**Locating the biaxial strain in the (010) plane at which Cd4B3SbO10 (Cm) reached the desired effective electron mass**

Calculations with PBE in Quantum ESPRESSO 7.5 were made to find at which biaxial strain in the (010) plane the effective electron mass of Cd4B3SbO10 (Cm) would come to 1.00 mₑ, with a tolerance of 0.01 mₑ. No settings other than -3, -2, -1 and 0 % could be used for the runs.

The search began at 0 %, where the value came out at 0.89 mₑ. A value that was too low came from the first run, which had used the outermost setting. This left settings on a single side, and the run with -2 % that came next gave 0.95 mₑ. A straight line through the last two runs reached the target at about -3.7 %. The nearest available setting was -3 %, which gave 0.99 mₑ. This result met the target of 1.00 mₑ within the tolerance, which ended the search after three runs.